The search covers 12 crystals that contain nickel and looks for a volume per atom of 10.3 Å³ ± 0.2 Å³. Each candidate gets its own PBEsol calculation in VASP 6.6.1.

For every candidate, the mean atomic mass is known in advance:

```
candidate     structure  mean atomic mass (u)
SrHfNi4Si4         C2/m                 61.32
CdNi2Ru         Heusler                 82.72
NiPdSiGe           Pmm2                 66.46
NbAl3Ni2         P4/mmm                 48.54
Al3CoNiCu          P3m1                 43.69
CrNiPd2O4          P2/m                 48.44
NiAg2Ru         Heusler                 93.88
Fe3NiB4            Imm2                 33.68
Hf4Ni4Si3Pb       P-43m                103.35
NiCuIrRu          F-43m                103.88
V2FeCoNi6Pd6      I-42m                 75.46
V6NiSi             Pm-3                 49.05
```

Among crystals that contain nickel, earlier results show that a higher mean atomic mass mostly goes with a larger volume per atom. This guides the choice. The candidate V6NiSi goes first and gives 12.4 Å³. Since the value is too high, we choose Al3CoNiCu, whose mean atomic mass is lower at 43.69 u. Its result is 11.9 Å³. The result exceeds the target. We move to a lower mean atomic mass and pick Fe3NiB4 (33.68 u), which gives 7.8 Å³. No candidate is left to try in the range that matters. The rule guiding the search, together with the results so far, puts the mean atomic mass of the wanted crystal between 33.68 u and 43.69 u. The closest value so far is 11.9 Å³, for Al3CoNiCu. The search ends here.